Which of 13 crystals of space group R3m has a minimum optical phonon frequency of 12.06 cm⁻¹, to within 3.00 cm⁻¹? To answer this, the minimum optical phonon frequency is calculated for one candidate at a time, with MACE-MPA-0 in MACE 0.3.16. For each candidate, the bulk modulus is already known from previous calculations. These values are collected below.

```
candidate    bulk modulus (GPa)
Al2In3As2P3                69.7
ZnHg4S5                    50.5
MoSiC2                    164.7
Sc2Hf3C4N                 216.1
Hf2Ti2N3                  225.6
MgPbTeSe                   42.1
Al3B2As3P2                 79.6
TaNb3CO3                  264.9
AlIn3SbN3                 102.1
SrHfO2                     71.2
HfTiWC2                   229.9
GePb9                      28.6
Pb4TeSeS2                  44.1
```

For crystals of space group R3m, previous results indicate that the minimum optical phonon frequency is mostly higher where the bulk modulus is higher. The search makes use of this when choosing the next crystal.

First, MoSiC2 is calculated, giving 141.17 cm⁻¹.

Since the value exceeds the target, the next candidate should have a lower bulk modulus. This is GePb9, at 28.6 GPa, which yields 10.83 cm⁻¹.

That matches the target, 12.06 cm⁻¹, and the search ends here.